Which of 10 crystals of space group Pmc2_1 has a minimum direct gap of 1.3 eV, within 0.1 eV? Candidates are run in turn with PBEsol in the unnamed code. The formation energy of each candidate is known from earlier calculations and is listed below.

| candidate | formation energy (eV/atom) |
|---|---|
| ZrSiO4 | -3.0415 |
| MgCdTe2 | -0.5998 |
| SrSc2ZrO6 | -3.4227 |
| CdPbTe2 | -0.2455 |
| K2SrCdSb2 | -0.6299 |
| ZrTiO4 | -3.1769 |
| InAlSb2 | -0.0848 |
| Na2SrCdSb2 | -0.6194 |
| ZnBeS2 | -0.9492 |
| InAlN2 | -0.7010 |

For crystals of space group Pmc2_1, earlier results link a higher formation energy to a mostly smaller minimum direct gap. The next candidate is chosen on that basis. First candidate: ZrSiO4. Calculated minimum direct gap: 4.9 eV. Above target. The next candidate, InAlSb2, has a higher formation energy of -0.0848 eV/atom and returns 0.5 eV. A straight line through the last two results puts the target at a formation energy of about -0.6224 eV/atom. Of the remaining candidates, Na2SrCdSb2 (-0.6194 eV/atom) is nearest. It gives 0.2 eV. The value for Na2SrCdSb2 went the wrong way, which shows that formation energy is not all that counts. The search proceeds. Since the result is below target, ZnBeS2 is chosen for its lower formation energy of -0.9492 eV/atom. It gives 3.2 eV. Fitting a straight line to the last two results gives a formation energy near -0.7403 eV/atom. InAlN2, with -0.7010 eV/atom, is closest among those left and returns 1.3 eV. That matches the target of 1.3 eV, so this crystal is the one sought. The search is complete after five runs.